Finding a crystal with a given density among crystals that contain titanium

We have 11 crystals that contain titanium. We want one with a density of 7.534 g/cm³, give or take 0.100 g/cm³. Each candidate is calculated separately with PET-OMat-S in UPET 0.3.1.

We do know the mean atomic mass of every candidate. The table lists it:

```
candidate  structure  mean atomic mass (u)
Ti6PdPt       P4/mmm                    74
TiSnPbC         P3m1                    96
HfTiV2O8        C222                    38
TiCd          P4/nmm                    80
Ti2VMoSi8       C222                    39
Sr4Ti3O10     I4/mmm                    38
Ti3VO8          C222                    27
Y2TiGe2       P4/mbm                    74
Ti2SiGe3        P2/c                    57
Ti5Al2C3        R-3m                    33
KLaTiO4       P4/nmm                    41
```

We can lean on earlier results for crystals that contain titanium. In those, the density is mostly higher where the mean atomic mass is higher. So we pick candidates with that in mind.

The first candidate is KLaTiO4. Its density comes out at 4.715 g/cm³.

That is too low. So we want a crystal whose mean atomic mass is higher. We take TiSnPbC, with a mean atomic mass of 96 u. It gives 7.466 g/cm³.

This meets 7.534 g/cm³ within the tolerance. So the search has found its crystal.